**Searching crystals of space group P-3m1 that contain oxygen for a wanted formation energy**

Out of 13 crystals of space group P-3m1 that contain oxygen, we want the one with a formation energy of -3.464 eV/atom, within 0.080 eV/atom. Calculations use MACE-MPA-0+D3(BJ) in MACE and treat one candidate at a time. Previous calculations have already given the mean nearest-neighbour distance of all candidates, summarised below.

| candidate | mean nearest-neighbour distance (Å) |
|---|---|
| AlGaIn2O6 | 1.9699 |
| LaScO3 | 2.2316 |
| GaInCu2O4 | 1.9151 |
| RbNaSeO4 | 1.9375 |
| LaScAl2O6 | 1.9338 |
| K3TaSb2O9 | 2.1634 |
| BaSr2Zr3O9 | 2.2550 |
| KNaSeO4 | 1.9110 |
| CsNaSeO4 | 1.9729 |
| Al2CdSiO6 | 1.8444 |
| HfSb2H2O6 | 1.8375 |
| Sr3CaNb2O9 | 2.1451 |
| Lu2O3 | 2.2035 |

Among crystals of space group P-3m1 that contain oxygen, a larger mean nearest-neighbour distance has so far mostly gone with a lower formation energy. This guides the choice of the next candidate.

We start with AlGaIn2O6 and obtain -2.229 eV/atom.

The value exceeds the target, so K3TaSb2O9, with a larger mean nearest-neighbour distance of 2.1634 Å, comes next and gives -2.171 eV/atom.

The result for K3TaSb2O9 moved away from the target, against the rule of thumb. So the mean nearest-neighbour distance is not all that counts, and we continue the search. Since the value lies above the target, we take BaSr2Zr3O9, whose mean nearest-neighbour distance is larger at 2.2550 Å. Its result is -3.443 eV/atom.

This crystal matches the target of -3.464 eV/atom, and the search ends after three runs.